**Finding a target Young's modulus among crystals of three elements**

We look among 10 crystals of three elements for one with a Young's modulus of 421.5 GPa, within 20.0 GPa. The Young's modulus is calculated with PBE in the unnamed code, one candidate after another. For each candidate, the volume per atom is already known from earlier calculations, and we list it below.

```
candidate         structure  volume per atom (Å³)
Mg2SnSe3              P-3m1                  23.4
ScHO                   Fddd                  11.4
YFeO3      cubic perovskite                  10.7
MgGa2P2                R-3m                  19.8
Cd3Ni3Au2              Pmmm                  16.0
MgAuSn         half-Heusler                  23.0
Na3LiI4                R-3m                  32.9
TaNb2N3               P-6m2                  10.9
CaZnO2                P-6m2                  14.3
MgZnSe2                 R3m                  25.2
```

Among crystals of three elements, a larger volume per atom mostly goes with a lower Young's modulus, as earlier results show. This tells us which candidates to try first.

The search opens with Cd3Ni3Au2, which gives 111.2 GPa.

This is too low, so the next candidate should have a smaller volume per atom. We take TaNb2N3, with a volume per atom of 10.9 Å³, and obtain 541.6 GPa.

Drawing a straight line through the last two results, we expect the target near a volume per atom of 12.3 Å³. The closest remaining candidate is ScHO (11.4 Å³), which yields 147.0 GPa.

At this point the search has come up empty. Read through the rule that steered the search, the results so far suggest that the crystal we want should have a volume per atom between 10.9 Å³ and 11.4 Å³. None of the candidates we have not yet tried has a value in that window. Of all the crystals computed, TaNb2N3 came closest, at 541.6 GPa.